This part records a search among 11 indium-doped crystals for a change in volume per atom of 1.18 %, within 0.10 %. Each candidate was calculated on its own with SevenNet-0 in SevenNet. Each candidate's distance to the site's neighbours is known from earlier calculations and is given in the following table.

```
candidate  crystal structure                      defect  mean distance to neighbours (Å)
CoSi                   P2_13  In-doped, cell of 32 atoms                            2.649
CuBC4N4                P-43m  In-doped, cell of 40 atoms                            2.119
ZnGeP2                 I-42d  In-doped, cell of 40 atoms                            2.543
CdTe             zinc blende  In-doped, cell of 32 atoms                            2.905
GaAl3N4               Pmc2_1  In-doped, cell of 32 atoms                            2.111
Ni2Ge               P6_3/mmc  In-doped, cell of 36 atoms                            2.637
Si3GeSnC3               P3m1  In-doped, cell of 32 atoms                            2.864
MgCdS2                  R-3m  In-doped, cell of 28 atoms                            2.732
NbSiAs                P4/nmm  In-doped, cell of 24 atoms                            2.702
MgCdO2                 P-4m2  In-doped, cell of 32 atoms                            2.115
MgCdSeS                 P3m1  In-doped, cell of 36 atoms                            2.567
```

For indium-doped crystals, the earlier data suggest a pattern: the distance to the site's neighbours and the change in volume per atom mostly move in opposite directions. So when I needed a smaller change in volume per atom, I looked at candidates with a larger distance to the site's neighbours.

For the first candidate, In-doped NbSiAs, I obtained 2.34 %.

Too high. I picked In-doped Si3GeSnC3 next, with a larger distance to the site's neighbours of 2.864 Å, and obtained 1.13 %.

Since this result is within the tolerance, I stopped here. This is the crystal the search was for.